## Which of the crystals that contain bismuth has the volume per atom we want

Finding which of the 11 crystals that contain bismuth has a volume per atom of 16.95 Å³, within 0.80 Å³, meant calculating the candidates one after the other, which I did with PBEsol in VASP 6.6.1.

I started from the known mean atomic mass of each candidate, listed in the table below.

| candidate | mean atomic mass (u) |
|---|---|
| BiSb (zinc blende) | 165 |
| CuAuBi (P4/nmm) | 156 |
| TaPb2BiO6 (Pmm2) | 90 |
| TaNb3Bi2P2 (Pmm2) | 117 |
| In4BiSb3 (Cm) | 129 |
| Ba2Bi2O5 (P2_1/c) | 86 |
| Cd2Sn2Bi3Sb (C2) | 151 |
| NiPdBi2 (P-3m1) | 146 |
| SrBiAsS6 (P312) | 63 |
| CdBi2 (I4_122) | 177 |
| K2BiPCO7 (P2_1/m) | 37 |

In earlier results for crystals that contain bismuth, the ones with a higher mean atomic mass mostly have a larger volume per atom too, so I picked candidates with that in mind.

The first candidate was In4BiSb3, with a volume per atom of 35.44 Å³.

Being too high, the result pointed to a crystal with a lower mean atomic mass. That was SrBiAsS6, at 63 u, with a result of 25.24 Å³.

To bring the value down, the next candidate needed a lower mean atomic mass, so I took K2BiPCO7 (37 u), which gave 17.00 Å³.

That makes this crystal the one being looked for, and the search stops here.